**Picking a crystal from crystals that contain potassium by its volume per atom**

This search aims to find which of 11 crystals that contain potassium reaches a volume per atom of 12.3 Å³, to within 0.9 Å³. The calculations use PBEsol in GPAW, one crystal after another.

Each candidate comes with a known mean atomic mass, collected in the table below.

| candidate | structure | mean atomic mass (u) |
|---|---|---|
| KAg2Sb | Heusler | 94.1 |
| KCuF3 | cubic perovskite | 31.9 |
| KAlO2 | Fd-3m | 24.5 |
| KNa4LiSb2 | R-3m | 47.7 |
| K3CoF6 | Fm-3m | 29.0 |
| KIF2 | R-3m | 51.0 |
| CsKGe2Br6 | Pm | 79.7 |
| KYSi2O6 | I-42m | 28.0 |
| RbK2BiBr6 | Fm-3m | 85.2 |
| KInSe2 | I-42d | 78.0 |
| K2HgAs | P6_3/mmc | 88.4 |

Earlier results for crystals that contain potassium offer a useful guide: among them, a higher mean atomic mass mostly goes with a larger volume per atom. That pattern shapes the choice of which candidate to try.

The search starts with K2HgAs, which gives 30.5 Å³. The value lies above the target. A lower mean atomic mass is needed, and KCuF3, with 31.9 u, gives 12.9 Å³. That is within the tolerance, so this crystal is the one the search was looking for, found after two runs.